## Screening of crystals of space group Imm2 by minimum direct gap

A crystal with a minimum direct gap of 0.71 eV (tolerance 0.05 eV) is sought among 10 crystals of space group Imm2. Each candidate is calculated in turn, using PBEsol in VASP 6.6.1. The mean nearest-neighbour distance of each candidate, taken from earlier calculations, is listed below.

| candidate | mean nearest-neighbour distance (Å) |
|---|---|
| Hg3Pb2Te4Se | 2.811 |
| Al3Ga2AsP4 | 2.375 |
| GaB2Sb2As | 2.206 |
| GaIn2SbP2 | 2.468 |
| Mg2Zn2CdTe5 | 2.716 |
| Zn3TeSeS | 2.432 |
| CaSc2TiO6 | 1.961 |
| Si2SnPbO8 | 1.817 |
| Al6InSb5As2 | 2.608 |
| AlGa4Sb5 | 2.648 |

The selection was guided by earlier results for crystals of space group Imm2, according to which those with a larger mean nearest-neighbour distance mostly have a smaller minimum direct gap.

Starting with Zn3TeSeS, a minimum direct gap of 1.04 eV is obtained.

The value exceeds the target. A larger mean nearest-neighbour distance is chosen, that of Al6InSb5As2 (2.608 Å), giving 0.69 eV.

The crystal sought is therefore this one. No further candidates were examined.